Which biaxial strain in the (001) plane gives YAl8Cu4 (I4/mmm) the wanted density

This search sought the biaxial strain in the (001) plane giving YAl8Cu4 (I4/mmm) a density of 4.79 g/cm³, within 0.02 g/cm³. All runs used PBEsol with VASP. Runs were possible only at -1.5, 0, +1.5 and +3 %.

The first run, at +1.5 %, gave 4.68 g/cm³. The value so far was too low. Since stretching a crystal usually lowers its density, the next run used 0 %, which gave 4.78 g/cm³. This was within the tolerance, and the search for 4.79 g/cm³ ended after two runs.